At what strain along [100] under uniaxial stress does the mean nearest-neighbour distance of SiGe5Sn2 (Pm) reach 2.498 Å, to within 0.001 Å? We answer this with calculations using GFN1-xTB in tblite. We are restricted to the settings 0, +1.5, +3 and +4.5 %, and no other runs can be performed.

We begin at 0 % and obtain 2.490 Å. At this stage the value is too low. It is known that stretching a crystal usually moves its atoms apart, and so the setting +3 % should bring the value closer to the target. The run gives 2.498 Å. This is within the tolerance of the target, so the search ends here.